# Screening crystals that contain germanium for a target value of maximum zone-centre phonon frequency without LO shift

Among 11 crystals that contain germanium, we look for one whose maximum zone-centre phonon frequency without LO shift comes to 800.34 cm⁻¹ within 20.00 cm⁻¹, calculating the maximum zone-centre phonon frequency without LO shift with PET-OMAD-S in UPET 0.3.1 for one candidate after another.

As a starting point, the following table lists the mean nearest-neighbour distance for each candidate, as known from earlier calculations.

```
candidate  structure  mean nearest-neighbour distance (Å)
SrGeSb            R3                                 2.84
WGe2          I4/mmm                                 2.67
TiNbSi3Ge         C2                                 2.56
ZrSiGeC          R3m                                 2.08
Si4GeCN8         R3m                                 1.68
Pt6GeSb         I4mm                                 2.72
Ti4Ge3C           Pm                                 2.19
Si7Ge          P-4m2                                 2.36
Zn2WGeO6          R3                                 1.90
W2MoSi5Ge         Cm                                 2.59
Si2Ge2Sn         R3m                                 2.45
```

Earlier results for crystals that contain germanium show that those with a larger mean nearest-neighbour distance mostly have a lower maximum zone-centre phonon frequency without LO shift. This guides the choice among the candidates. A first calculation, for Si4GeCN8, gives 992.60 cm⁻¹. This is too high, so a crystal with a larger mean nearest-neighbour distance comes next: Zn2WGeO6, whose mean nearest-neighbour distance is 1.90 Å. It gives 845.64 cm⁻¹. On a linear estimate from the last two results, the target corresponds to a mean nearest-neighbour distance of roughly 1.97 Å. The closest remaining candidate is ZrSiGeC, at 2.08 Å, which yields 673.75 cm⁻¹. Taken together, the results so far and the rule that guided the search place the wanted crystal at a mean nearest-neighbour distance between 1.90 Å and 2.08 Å. None of the candidates not yet computed falls within that interval, so the search ends here without a match. The closest result was that of Zn2WGeO6, at 845.64 cm⁻¹.